A series of PW91 calculations with SIESTA was used to identify the pressure at which the lattice parameter a of CuSbF4 (Cmmm) comes to 6.8591 Å, within 0.0100 Å. Calculations are available only at the following settings: 0, 2, 4, 6 and 8 GPa.

An initial calculation at 0 GPa yields 7.0101 Å. It is known that pressure usually shortens the lattice parameters. As the value so far was too high, the search moved to 2 GPa, where the result was 6.9221 Å. From a linear estimate based on the last two runs, the target should be reached near 3.4 GPa. The run at 4 GPa, the nearest available setting, gives 6.8525 Å. This lies within the tolerance of the target value, and the search therefore stops here.